The aim was to find which of 11 films with (311) faces has a surface energy of 1.14 J/m², within 0.08 J/m². Candidates were calculated one after another using EAM in LAMMPS 22 Jul 2025.

For each candidate, the mean nearest-neighbour distance has been calculated previously. The values are collected below.

| candidate | crystal structure | film | mean nearest-neighbour distance (Å) |
|---|---|---|---|
| Au(311) | fcc | 3.7 Å | 2.6589 |
| W(311) | bcc | 13.9 Å | 2.6852 |
| Cu(311) | fcc | 14.0 Å | 2.5226 |
| Mg(311) | fcc | 5.4 Å | 3.1070 |
| FeNi3(311) | Cu3Au type | 5.3 Å | 2.4265 |
| Ag(311) | fcc | 4.9 Å | 2.8212 |
| CuAu3(311) | Cu3Au type | 7.2 Å | 2.5977 |
| Al(311) | fcc | 3.6 Å | 2.8552 |
| Ni(311) | fcc | 11.5 Å | 2.4527 |
| Nb(311) | bcc | 5.0 Å | 2.4574 |
| Ru(311) | fcc | 6.9 Å | 2.6711 |

Among films with (311) faces, a larger mean nearest-neighbour distance mostly goes with a lower surface energy, according to earlier results. We use this to guide the search.

1. Mg(311) was calculated first and gave a surface energy of 0.45 J/m².
2. Since the value was below the target, we chose a crystal with a smaller mean nearest-neighbour distance. The choice was Al(311), at 2.8552 Å, which gave 1.10 J/m².

It is therefore the crystal that was looked for. The search required two runs.